The biaxial strain in the (001) plane is sought at which LuAl8Cu4 (I4/mmm) has a mean nearest-neighbour distance of 2.6281 Å, to within 0.0009 Å. The mean nearest-neighbour distance is calculated with PBE using VASP 6.6.1. Calculations are available only at the following settings: -0.5, 0, +0.5 and +1 %.

At 0 %, the first run yields 2.6356 Å.

It is known that stretching a crystal usually moves its atoms apart. As the value was too high, the search moved to -0.5 %, and the result was 2.6281 Å.

This lies within the tolerance of the target value, and the search ends here.